Band gap of Bi2Te3 (single layer) as a function of biaxial strain in its plane

The target is a band gap of 0.92 eV for Bi2Te3 (single layer), within 0.01 eV. To find the biaxial strain in its plane that gives it, runs with LDA in SIESTA were made. At present, runs can be set up at 0, +0.75, +1.5 and +2.25 % only.

With the first setting, 0 %, the value is 1.01 eV.
Because the opening run already used the outermost setting and came out too high, the search could move in one direction only. The next run used +0.75 %, with the result 0.92 eV.
The target of 0.92 eV is met within the tolerance, and no further runs are needed.